At which share of N replaced by C the lattice parameter a of ZrN (rock salt) reaches 4.5866 Å, within 0.0020 Å, is determined below by a series of r2SCAN calculations in VASP. The available runs are restricted to the settings 0, 6.25, 12.5 and 25 %.

The first run, at 25 %, gives 4.6183 Å. Because the initial run was made at the extreme setting and its value was too high, the search could continue in one direction only. At 12.5 % the value is 4.6044 Å. The last step brought the result closer without reaching the target. A further step to 0 % gives 4.5876 Å. The result agrees with the target of 4.5866 Å within the tolerance, so no further run is needed.